This search covers 10 elemental crystals. We seek a Young's modulus of 153 GPa within 8 GPa. Each candidate is calculated in turn with SevenNet-0 in SevenNet. The mean nearest-neighbour distance of the candidates, from earlier calculations, is listed below.

| candidate | mean nearest-neighbour distance (Å) |
|---|---|
| Fe (fcc) | 2.471 |
| Ni (hcp) | 2.477 |
| Sb (Pm-3m) | 3.107 |
| Ti (hcp) | 2.893 |
| Al (fcc) | 2.855 |
| Zr (fcc) | 3.214 |
| Co (hcp) | 2.469 |
| Mn (fcc) | 2.481 |
| Te (Pm-3m) | 3.199 |
| Ni (fcc) | 2.478 |

The choice follows a trend from earlier results for elemental crystals: where the mean nearest-neighbour distance is larger, the Young's modulus is mostly lower.

We start with Al. It gives 61 GPa. Since this is too low, a crystal with a smaller mean nearest-neighbour distance is taken next: Mn, with a mean nearest-neighbour distance of 2.481 Å, which gives 127 GPa. Below the target, the search moves to a smaller mean nearest-neighbour distance and takes Co (2.469 Å). This gives 153 GPa. This crystal matches the target of 153 GPa. No further candidates are needed.